The aim is to find the strain along [100] under uniaxial stress at which the mean nearest-neighbour distance of ZnCdSnO4 (Imma) reaches 2.0789 Å, within 0.0005 Å. Calculations with MACE-MPA-0 in MACE are used to answer this. Because the runs were restricted to -4.5, -3, -1.5 and 0 %, intermediate settings are not considered here.

Starting at 0 %, the calculation returns 2.0857 Å.

Given that stretching a crystal usually moves its atoms apart, and that the present value is too high, the setting -1.5 % follows. Its result is 2.0821 Å.

The last two runs, joined by a straight line, point to roughly -2.8 %. Since -3 % is the nearest setting available, it is calculated next and gives 2.0790 Å.

That value is acceptable, and the search is complete.